A search among crystals that contain molybdenum for a chosen mean nearest-neighbour distance

To find a crystal among 9 crystals that contain molybdenum with a mean nearest-neighbour distance of 2.03 Å, within 0.03 Å, the candidates were calculated one by one with CHGNet 0.3.0, using the chgnet package. The table below gives the mean atomic mass of every candidate, which was known beforehand.

| candidate | mean atomic mass (u) |
|---|---|
| VMoO5 (Amm2) | 32 |
| WMoSi4 (Cmme) | 65 |
| MoO2 (rutile) | 43 |
| Pt2Mo (Immm) | 162 |
| TaMoN2 (P-6m2) | 76 |
| HfTiMo2O8 (P2/m) | 46 |
| TiAg2MoO6 (P4/mmm) | 46 |
| MoN (rock salt) | 55 |
| Ru3Mo (Cu3Au type) | 100 |

For crystals that contain molybdenum, a higher mean atomic mass had mostly coincided with a larger mean nearest-neighbour distance in earlier results, so candidates were selected with this in mind.

First, MoN was calculated, with a result of 2.12 Å. The value exceeded the target, and MoO2, whose mean atomic mass of 43 u was lower, was calculated next. It gave 2.03 Å. This crystal met the target within the tolerance, which concluded the search after two runs.